Screening crystals of space group Pm by mean nearest-neighbour distance

I look for a mean nearest-neighbour distance of 1.93 Å, within 0.04 Å, among 8 crystals of space group Pm. The calculations are done with PBE in VASP, one crystal at a time.

The following table gives the mean atomic mass of the candidates, which is known beforehand.

| candidate | mean atomic mass (u) |
|---|---|
| AlCuAg4 | 87.00 |
| Hf2TiVO8 | 48.65 |
| YAl3O6 | 26.58 |
| GaIn3P4 | 67.26 |
| MgCuO2 | 29.96 |
| AlGa2BiN4 | 53.93 |
| GaIn3Sb4 | 112.65 |
| NbBiTe5 | 134.27 |

For crystals of space group Pm, I know from earlier results that the mean nearest-neighbour distance mostly rises with the mean atomic mass. Where I need a larger mean nearest-neighbour distance, I pick a candidate whose mean atomic mass is higher. My first choice is GaIn3Sb4, with a result of 2.79 Å. Too high, then. I move to MgCuO2, whose mean atomic mass is lower at 29.96 u, and get 1.95 Å. That is within the tolerance, so this is the crystal I was looking for.